Identifying a crystal with a target effective electron mass among sheets that contain sulfur

Which of 10 sheets that contain sulfur has an effective electron mass of 0.137 mₑ, within 0.020 mₑ? We calculated the effective electron mass with rev-vdW-DF2 in Quantum ESPRESSO 7.5, one candidate at a time.

Values of the minimum direct gap from earlier calculations are collected for all candidates in the following table.

| candidate | form | minimum direct gap (eV) |
|---|---|---|
| ZrS2 | 5 layers | 1.537 |
| Sb2S3 | 3 layers | 0.399 |
| PtSnS4 | 2 layers | 1.215 |
| PtSnSe2S2 | 3 layers | 1.110 |
| Sb4Se3S3 | 2 layers | 0.989 |
| SnPS3 | single layer | 1.848 |
| Ge2Sn2TeS3 | single layer | 0.901 |
| WS2 | single layer | 1.885 |
| PtSn2S6 | single layer | 1.815 |
| Sn2SbS2I3 | single layer | 1.212 |

Earlier results for sheets that contain sulfur show that those with a larger minimum direct gap mostly have a larger effective electron mass. This trend was used to guide the choice among the candidates. The calculation for PtSn2S6, taken first, gives 0.761 mₑ. The value lies above the target. The next candidate, Sb2S3, has a smaller minimum direct gap of 0.399 eV and gives 0.148 mₑ. With the tolerance met, this crystal is identified as the one sought.